The target was a volume per atom of 11.124 Å³, within 0.030 Å³, for TaNb4N5 (C2/m), to be reached by choosing the pressure. The calculations were done with MACE-MPA-0 in MACE. No runs were possible at settings other than 0, 5, 10 and 15 GPa.

The search began at 5 GPa, which gave 10.957 Å³. The last value was too low. The next setting, 0 GPa, was taken from the side indicated by the fact that pressure lowers the volume per atom, and the run gave 11.144 Å³.

The result matched the target of 11.124 Å³ within the tolerance, and no further runs were made. Between the runs, interpolation gave about 0.53 GPa as the setting for exactly 11.124 Å³.